The question addressed here is which of 12 crystals of space group P4/mbm that contain boron has a mean nearest-neighbour distance of 1.87 Å, within 0.02 Å. The mean nearest-neighbour distance is calculated with r2SCAN in VASP for one candidate at a time.

Each candidate's mean atomic mass is available beforehand and is given in the following table.

| candidate | mean atomic mass (u) |
|---|---|
| YB4 | 26.43 |
| FeRe2B2 | 89.98 |
| LuB4 | 43.64 |
| Hf3B2 | 111.42 |
| Nb3B2 | 60.07 |
| Mo3B2 | 61.89 |
| ScB2C2 | 18.12 |
| LaB4 | 36.43 |
| YB2C2 | 26.91 |
| V3B2 | 34.89 |
| LaB2C2 | 36.91 |
| TaNb2B2 | 77.68 |

Among crystals of space group P4/mbm that contain boron, a higher mean atomic mass has mostly gone together with a larger mean nearest-neighbour distance in earlier results, which provides a guide for the search. Starting with YB2C2, the calculation gives a mean nearest-neighbour distance of 1.75 Å. This falls short of the target, and the search therefore turns to a crystal with a higher mean atomic mass, namely LuB4 (43.64 u). Its result is 1.88 Å. This is accordingly the crystal that the search set out to find.